### Finding the pressure that gives Nb5MoB3C3 (P3m1) a chosen volume per atom

The target is a volume per atom of 11.33 Å³ for Nb5MoB3C3 (P3m1). A deviation of up to 0.02 Å³ is acceptable. We change the pressure and calculate with PBE in GPAW 26.7.0. Keep in mind that only a few settings are available. They are 0, 2.5, 5 and 7.5 GPa.

The first run is at 7.5 GPa. It gives 11.25 Å³.

The current value is too low. Here the physics helps, since pressure lowers the volume per atom. The next setting is therefore 2.5 GPa. It gives 11.45 Å³.

Draw a straight line through the last two runs. It reaches the target at about 5.5 GPa. The nearest available setting is 5 GPa, which gives 11.34 Å³.

We have hit the target within the tolerance. The search is over.